Aim of this experiment: find, among 11 crystals of space group P3m1, one with a transverse speed of sound of 3.47 km/s (tolerance 0.10 km/s). Method: PET-OMat-S in UPET, one candidate after the other.

We begin from values obtained in earlier calculations. The mean nearest-neighbour distance of each candidate is shown below.

<table>
<tr><th>candidate</th><th>mean nearest-neighbour distance (Å)</th></tr>
<tr><td>CrW3CN3</td><td>2.15</td></tr>
<tr><td>W3Mo5N8</td><td>2.17</td></tr>
<tr><td>TaCrMo4N6</td><td>2.15</td></tr>
<tr><td>NbGe2B</td><td>2.30</td></tr>
<tr><td>CdSnP2</td><td>2.54</td></tr>
<tr><td>Mg2ZnCdSe4</td><td>2.57</td></tr>
<tr><td>B3SbAsP</td><td>2.06</td></tr>
<tr><td>AlCuIr</td><td>2.55</td></tr>
<tr><td>MnFe2Co</td><td>2.41</td></tr>
<tr><td>Cr3Al2WC2</td><td>2.16</td></tr>
<tr><td>ZnCd3SeS3</td><td>2.51</td></tr>
</table>

To guide the choice, we rely on a trend seen in earlier results for crystals of space group P3m1: where the mean nearest-neighbour distance is larger, the transverse speed of sound is mostly lower.

For AlCuIr, the first candidate, the transverse speed of sound is 2.38 km/s. The value falls short of the target. A candidate with a smaller mean nearest-neighbour distance is NbGe2B (2.30 Å), and its result is 2.33 km/s. Contrary to the rule of thumb, NbGe2B took us further from the target. The mean nearest-neighbour distance evidently does not decide everything, and the search goes on. We are below the target and go to a smaller mean nearest-neighbour distance: the calculation for CrW3CN3, with a mean nearest-neighbour distance of 2.15 Å, yields 3.54 km/s. The search is complete: this is the crystal we were after, found after three runs.